At which pressure does the lattice parameter c of Ga2In2Te3Se (Pmm2) reach 8.3607 Å, within 0.0100 Å? Calculations with MACE-MPA-0 in MACE answer this. We are restricted to runs at 0, 1.5, 3 and 4.5 GPa.

The first run, at 0 GPa, gives 8.5235 Å. It is known that pressure usually shortens the lattice parameters. Since the value so far is too high, this points the search toward 3 GPa, and that setting gives 8.3557 Å. This meets the target of 8.3607 Å within the tolerance, and the search ends.